The question here is at which biaxial strain in the (001) plane the volume per atom of Sc2InN3 (C2/m) reaches 11.50 Å³, within 0.02 Å³, and we answer it with PET-OMAD-S calculations in UPET. We're limited here, because the only settings available for a run are -0.8, 0, +0.8 and +1.6 %.

We start at 0 %, which gives 11.62 Å³. What we have so far is too high. Physics helps here: stretching a crystal usually gives it more volume. Following that, the next setting is -0.8 %, and it gives 11.50 Å³. This lands close enough to 11.50 Å³, so we are done after two runs.